Which of 13 crystals of four elements has a band gap of 3.6 eV, within 0.1 eV? The band gap is calculated for one candidate at a time, with LDA in GPAW.

Below, the mean atomic mass, already known for every candidate, is listed.

| candidate | mean atomic mass (u) |
|---|---|
| Si2Ge3Sn2C (Cmm2) | 65.44 |
| Al4Te2SeS (P3m1) | 59.27 |
| Ba3SrTa2O9 (P-3m1) | 67.03 |
| CaCdSi2O6 (C2/c) | 30.47 |
| AlGa3In2As6 (Cm) | 76.28 |
| ScNbCo2Bi2 (R3m) | 112.28 |
| ScTaPb2O6 (P4/mmm) | 73.63 |
| Sc4AlInN6 (Cmmm) | 33.81 |
| TaNbMo2C2 (P3m1) | 81.63 |
| AlAgHg2Se4 (I-42m) | 106.49 |
| ScZnAlO4 (Imma) | 28.76 |
| YScGa10Co2 (Pmmm) | 67.78 |
| Al2Au2PdSb (P-4m2) | 112.68 |

Among crystals of four elements, a higher mean atomic mass has mostly been found together with a smaller band gap in earlier results, and the selection was guided accordingly.

The first candidate is AlAgHg2Se4, and its band gap comes out as 0.0 eV. The last value lies below the target. Moving to a lower mean atomic mass, Sc4AlInN6 (33.81 u) is calculated, and 0.2 eV is obtained. A crystal with a lower mean atomic mass is required, as the last value is too low. ScZnAlO4, whose mean atomic mass is 28.76 u, yields 3.6 eV. The target 3.6 eV is thereby met, so this crystal was taken as the one looked for.